The question for this part of the work was at what thickness of a film with (100) faces the surface energy of InBi (P4/nmm) comes to 0.273 J/m², within 0.006 J/m². We answered it with PBE calculations in VASP. Our runs are restricted to 5, 9.9, 14.9 and 19.9 Å, which means any answer must come from among these points.

At 14.9 Å, the first calculation returned 0.389 J/m².

That was higher than wanted, but one run could not show which way to go, so we probed at 5 Å as well and found 0.274 J/m². That is close enough to the target of 0.273 J/m², and no further runs were needed.